A formation energy of -0.3576 eV/atom, to within 0.0800 eV/atom, is the aim of a search among 8 crystals that contain gallium. Candidates are calculated one at a time with PBE in SIESTA 5.4.2. The mean atomic mass of each candidate is already known and is listed below.

| candidate | structure | mean atomic mass (u) |
|---|---|---|
| ZnAlGaO4 | R3m | 32 |
| Ga3In5N8 | P-4 | 56 |
| GaIn4As3P2 | R3m | 82 |
| Zn4GaInOs2 | R-3m | 103 |
| GaAs | NiAs type | 72 |
| LiYGa4 | P-6m2 | 62 |
| Mg3Zn3Al3GaO12 | Cm | 28 |
| AlGaIn2As4 | Pm | 78 |

Earlier results for crystals that contain gallium show that a higher mean atomic mass mostly goes with a higher formation energy. This is used to guide the choice.

Zn4GaInOs2 is calculated first and yields 0.2997 eV/atom. This is too high, so a crystal with a lower mean atomic mass is taken next: GaIn4As3P2, with 82 u. It gives -0.2357 eV/atom. The last two results, joined by a straight line, suggest a mean atomic mass of about 77 u. Among those left, AlGaIn2As4 (78 u) is closest, and it gives -0.3126 eV/atom. The target value of -0.3576 eV/atom is reached with this crystal, after three runs in total.